The task is to find a crystal with a volume per atom of 15.5 Å³, within 0.7 Å³, among 12 crystals of four elements. Calculations run one by one with r2SCAN in GPAW 26.7.0.

Candidates and their known mean atomic mass:

| candidate | mean atomic mass (u) |
|---|---|
| Zn3CdTe2Se2 (P3m1) | 90 |
| CdHgTeS (P3m1) | 118 |
| Y2Sc3InN6 (C2/m) | 43 |
| HgSiSbAs (I2_12_12_1) | 106 |
| Hf2Ti3C2N3 (Imm2) | 57 |
| ScZn4AlO7 (P6_3/mmc) | 34 |
| MgCdW2O8 (P2) | 53 |
| BaCaPd4As4 (I4/mmm) | 90 |
| HfSiSn2O8 (Immm) | 48 |
| ZrTaNb2N4 (P3m1) | 64 |
| HfTi2TaSi4 (Pmmm) | 71 |
| Ca2SnPbO6 (Fm-3m) | 50 |

Among crystals of four elements, a higher mean atomic mass mostly goes with a larger volume per atom. This is known from earlier results. The search uses it to pick candidates.

The first candidate is MgCdW2O8. Its volume per atom comes out as 11.8 Å³.

The result is below the target. ZrTaNb2N4 has a higher mean atomic mass (64 u) and is tried next. It gives 10.9 Å³.

The result for ZrTaNb2N4 moved away from the target, against the rule of thumb. The mean atomic mass is not all that counts. The search goes on. Since the result falls short of the target, BaCaPd4As4 follows, its mean atomic mass being higher at 90 u. The result is 20.8 Å³.

A straight line through the last two results puts the target at a mean atomic mass of about 76 u. HfTi2TaSi4 comes nearest among those left, at 71 u. It gives 15.6 Å³.

This is the crystal that was looked for. The search ends here.